This section follows a search through 8 films with (110) faces for an ionisation energy of 8.442 eV, with a tolerance of 0.100 eV, where each candidate was calculated in turn with PBE+D3 in SIESTA 5.4.2. Before these calculations, all structures were relaxed with PBE.

The table below lists the band gap of each candidate, as known from earlier calculations.

| candidate | crystal structure | film | band gap (eV) |
|---|---|---|---|
| GaP(110) | zinc blende | 7.8 Å | 1.29 |
| Na2LiGaAs2(110) | Cmce | 9.2 Å | 0.74 |
| ZnGeP2(110) | I-42d | 3.9 Å | 1.34 |
| Mg2As2O7(110) | C2/m | 5.2 Å | 3.14 |
| SiO2(110) | rutile | 12.0 Å | 3.81 |
| In2Si2O7(110) | C2/m | 5.2 Å | 1.80 |
| SiGeO4(110) | C222_1 | 5.1 Å | 4.13 |
| GeSnO4(110) | I4_1md | 7.0 Å | 1.59 |

Since earlier results for films with (110) faces mostly pair a larger band gap with a higher ionisation energy, candidates were chosen with this in mind. The search begins with In2Si2O7(110), which gives an ionisation energy of 7.076 eV. The value is too low, which points to a crystal with a larger band gap, and Mg2As2O7(110), whose band gap is 3.14 eV, yields 7.288 eV. Since the result lies below the target, the next candidate has a larger band gap. It is SiGeO4(110), at 4.13 eV, and it gives 8.373 eV. This crystal meets the target within the tolerance and ends the search.